**Setting the density of SrTiO3 (cubic perovskite) through the biaxial strain in the (001) plane**

Search over biaxial strain in the (001) plane for SrTiO3 (cubic perovskite), target density 4.825 g/cm³ within 0.020 g/cm³, using r2SCAN+D3(BJ) in the unnamed plane-wave code. The settings are limited to 0, +1.5, +3 and +4.5 %.

At +1.5 % the result is 5.048 g/cm³. The value is too high. Since stretching a crystal usually lowers its density, the next setting is +3 %, which gives 4.941 g/cm³. A straight line through the last two results points to about +4.6 %. +4.5 % is the nearest setting and gives 4.834 g/cm³. This lies within tolerance. No further runs are needed.

The table lists each run in sequence.

| strain (%) | density (g/cm³) |
|---|---|
| 1.5 | 5.048 |
| 3 | 4.941 |
| 4.5 | 4.834 |